The question is which of the 11 crystals of space group P3m1 reaches an estimated Vickers hardness of 1.96 GPa within 0.30 GPa. Each candidate gets its own calculation with SevenNet-l3i5+D3(BJ) in SevenNet 0.13.0. Earlier calculations give the volume per atom for each candidate. They are listed below.

| candidate | volume per atom (Å³) |
|---|---|
| GaAlP2 | 20.2 |
| GaAlAs2 | 22.9 |
| AlIn2Sb3 | 33.0 |
| GaInN2 | 13.6 |
| Al4As3P | 22.0 |
| AlIn2N3 | 13.9 |
| GaInAs2 | 25.7 |
| GaInSb2 | 31.7 |
| AlIn2As3 | 26.6 |
| GaInP2 | 22.8 |
| AlIn2P3 | 23.6 |

For crystals of space group P3m1, earlier results link volume per atom and estimated Vickers hardness. A larger volume per atom usually comes with a lower estimated Vickers hardness. The next candidate is chosen on this basis. The search starts with AlIn2As3, whose estimated Vickers hardness is 3.59 GPa. The result lies above the target. Next is GaInSb2, with a larger volume per atom of 31.7 Å³. It gives 2.04 GPa. This is the crystal that was sought. The search ends.